To find which of 12 crystals of three elements reaches a mean nearest-neighbour distance of 2.9776 Å, to within 0.0300 Å, the candidates go through WC calculations in SIESTA one at a time. For each candidate, the table below gives its mean atomic mass, which is known beforehand.

| candidate | mean atomic mass (u) |
|---|---|
| ScIn3Pt2 (R3m) | 129.9 |
| ZrMoP2 (Imm2) | 62.3 |
| GaInN2 (P-4m2) | 53.1 |
| Cs4PF (Pmn2_1) | 96.9 |
| Al3As2P (Imm2) | 43.6 |
| CaMg2N2 (P-3m1) | 23.3 |
| WMoO5 (I4mm) | 51.4 |
| LuScO3 (C2/m) | 53.6 |
| Li2LuCl5 (I4/m) | 45.8 |
| TaAlO4 (Cmmm) | 45.3 |
| LiZnN (half-Heusler) | 28.8 |
| Li2InPd (F-43m) | 58.8 |

The search is guided by earlier results for crystals of three elements, in which a higher mean atomic mass usually came with a larger mean nearest-neighbour distance.

The search starts with CaMg2N2, whose mean nearest-neighbour distance turns out to be 2.2207 Å. The value is below the target, so the next choice is Cs4PF, with a higher mean atomic mass of 96.9 u, and it gives 2.9757 Å. That matches the target of 2.9776 Å within the tolerance, so the search ends with this crystal.